Si3Ge2SnN8 (Pm): finding the biaxial strain in the (010) plane that gives a chosen strain normal to the plane

This section determines the biaxial strain in the (010) plane at which Si3Ge2SnN8 (Pm) attains a strain normal to the plane of -0.71 %, with a tolerance of 0.08 %. All runs use PET-MAD-S 1.6 in UPET 0.3.1. Runs are possible at -2.4, -1.2, +1.2 and +2.4 % and at no other setting.

At -2.4 %, the calculation yields 0.97 %. At this stage the value is too high. Because a crystal that is stretched in a plane usually gets thinner across it, the search moves to -1.2 %. The result is 0.47 %.

A straight line through the last two runs reaches the target at about +1.6 %. The nearest available setting is +1.2 %, and it gives -0.45 %. By a linear estimate, the target lies at about +1.9 %. The closest setting we can use is +2.4 %, which gives -0.87 %. The settings +1.2 % and +2.4 % are neighbours in the list of those available. The target of -0.71 % lies between their results. Neither result falls within the tolerance. The closer of the two is +2.4 %, with -0.87 %. A straight line between the two results reaches the target at about +1.9 %.